# Looking through crystals of space group I4/mmm to match a required mean nearest-neighbour distance

Among 12 crystals of space group I4/mmm, the aim was to find one with a mean nearest-neighbour distance of 2.81 Å, within 0.03 Å. Each candidate was calculated separately with PBEsol in GPAW 26.7.0. The following table lists the candidates with their mean atomic mass, which did not need to be calculated.

```
candidate   mean atomic mass (u)
Cu2Au                        108
Sb2TeS2                       87
LaFe2Ge2                      79
TiTaAl2                       71
Zr4As4C                       75
Ti2Nb2CN3                     42
BaS2                          67
Rb2PtH4                       53
Ba2MgI2Cl4                    77
CaCo2As2                      62
ScMn4Al8                      37
Na2PdH4                       22
```

Earlier results showed a trend for crystals of space group I4/mmm: those with a higher mean atomic mass mostly had a larger mean nearest-neighbour distance. This guided which candidate was tried. The first candidate was CaCo2As2, with a calculated mean nearest-neighbour distance of 2.47 Å. Since the result was below the target, I moved to a higher mean atomic mass and took Sb2TeS2 (87 u). This gave 2.83 Å. This was the crystal that was being looked for, so the search ended.